Identification of a crystal with a specified mean nearest-neighbour distance among crystals of space group Amm2

The search concerns which of 9 crystals of space group Amm2 has a mean nearest-neighbour distance of 2.0539 Å to within 0.0060 Å. Candidates are evaluated one by one using PBE in Quantum ESPRESSO 7.5. For every candidate, the mean atomic mass is already available and is listed below.

| candidate | mean atomic mass (u) |
|---|---|
| BaSn2PbO6 | 67.79 |
| ScPb2BiO6 | 76.43 |
| SrSn2PbO6 | 62.82 |
| Ba2SrTi3O9 | 43.32 |
| TaNb2N3 | 68.13 |
| TiCrH | 33.62 |
| CaSn2PbO6 | 58.07 |
| RuMoSi2Ge2 | 66.41 |
| CsNbO3 | 54.76 |

For crystals of space group Amm2, it is known from earlier results that the mean nearest-neighbour distance is mostly larger where the mean atomic mass is higher. This relation is applied when candidates are chosen. The first candidate, RuMoSi2Ge2, yields a mean nearest-neighbour distance of 2.6394 Å. Since this result is too high, a crystal with a lower mean atomic mass is selected next: TiCrH, with 33.62 u, which gives 1.8475 Å. The target is estimated at a mean atomic mass of about 42.17 u by a straight line through the last two points, and Ba2SrTi3O9, with 43.32 u, is the closest remaining choice. It gives 2.0577 Å. With this value, the target of 2.0539 Å is reached, and this crystal was taken as the answer after three runs.